Using PBE in GPAW, I calculated the net spin moment per atom for one candidate at a time, to find which of 14 films that contain chromium reaches 0.872 μB within 0.070 μB. From earlier calculations, the mean nearest-neighbour distance of every candidate is already known. The values are as follows.

```
candidate	crystal structure	film	mean nearest-neighbour distance (Å)
Nb3V2Cr(010)	–	14 Å, Cr at the surface	2.62
Cr2W3N5(11-20)	–	7 Å, Cr at the surface	2.10
Cr3Fe2B5(001)	–	7 Å, Fe at the surface	1.94
CrTe(10-10)	NiAs type	10.7 Å	2.83
NaCr2HgSe4(11-20)	–	8 Å, Hg at the surface	2.60
Ti2CrN3(10-10)	P-3m1	5.2 Å	1.91
CrFeBP(100)	Pmn2_1	5.1 Å	2.12
MnCrTe2(110)	P4/mmm	5.7 Å	2.76
CrAgSe2(11-20)	R3m	5.6 Å	2.49
CrS2(110)	I-42d	5.4 Å	2.30
CrAu4(110)	I4/m	4.6 Å	2.77
CrCuS2(11-20)	R3m	7.0 Å	2.26
CrSi(11-20)	P6_3/mmc	8.3 Å	2.34
NaCr2CuSe4(11-20)	–	8 Å, Cu at the surface	2.42
```

To choose the next candidate, I relied on earlier results for films that contain chromium: those with a larger mean nearest-neighbour distance mostly show a larger net spin moment per atom. For Cr2W3N5(11-20), the first candidate, the result was 0.488 μB. This value is too low. A larger mean nearest-neighbour distance was called for, so I chose CrS2(110), at 2.30 Å, which gave 0.667 μB. On a straight line through the two latest results, the target corresponds to a mean nearest-neighbour distance of about 2.53 Å. Among the remaining crystals, CrAgSe2(11-20) is closest at 2.49 Å. It gave 0.750 μB. A straight line through the last two results puts the target at a mean nearest-neighbour distance of about 2.77 Å. Of the candidates left, CrAu4(110) comes nearest, at 2.77 Å, and it gave 0.826 μB. This is the crystal I was looking for, so the search ends here.